Finding a wanted density among crystals of three elements

Target: a density of 4.844 g/cm³, within 0.200 g/cm³. The candidates are 13 crystals of three elements. Their density is calculated one by one with PBE in the unnamed code.

Known values of the mean atomic mass for the candidates are these.

```
candidate  structure  mean atomic mass (u)
Ta2B2O        I4/mmm                  79.9
Be3Te2Se       I-4m2                  60.2
K2ICl           R-3m                  60.1
Al5InAs6        P31m                  58.3
Ta2PbO3       P6/mmm                 102.8
ScSbSe3        P-6m2                  80.7
Mg3Sn2N2      P6/mmm                  48.3
Zn2SnO3       Cmc2_1                  49.6
Li3Si2N        P-62m                  15.2
HfB3N          Pm-3m                  45.0
Ga2PN          I-42d                  46.1
CaHfAs2        P-3m1                  92.1
ZnCd2Se3        P3m1                  87.9
```

Among crystals of three elements, a higher mean atomic mass mostly goes with a higher density. Earlier results show this. The choice of candidate follows from it.

1. The opening candidate is Li3Si2N, with a result of 1.110 g/cm³.
2. The value falls short. A higher mean atomic mass should help. Al5InAs6 has 58.3 u and gives 3.972 g/cm³.
3. The last two results define a straight line. It reaches the target at a mean atomic mass of roughly 71.4 u. Ta2B2O, at 79.9 u, is the nearest remaining crystal. It yields 8.704 g/cm³.
4. Drawn straight through the last two results, the line meets the target near 62.3 u in mean atomic mass. Be3Te2Se comes nearest of the rest, at 60.2 u. The value is 4.789 g/cm³.

This crystal is the one sought. The search ends.